This section describes a search for the biaxial strain in the (10-10) plane that brings the mean nearest-neighbour distance of MgZn3CdO5 (R3m) to 1.9799 Å, within 0.0020 Å. All runs use SevenNet-l3i5+D3(BJ) in SevenNet. Calculations are available only at the following settings: -3, -1.5, 0, +1.5 and +3 %.

An initial calculation at 0 % yields 1.9997 Å.

With the value too high, the relation that stretching a crystal usually moves its atoms apart determines the side on which to continue. The run at -1.5 % returns 1.9896 Å.

From the last two points, a linear estimate puts the target at roughly -2.9 %. Using -3 %, the nearest available setting, the calculation gives 1.9812 Å.

This result is within the tolerance, and the search ends after three runs.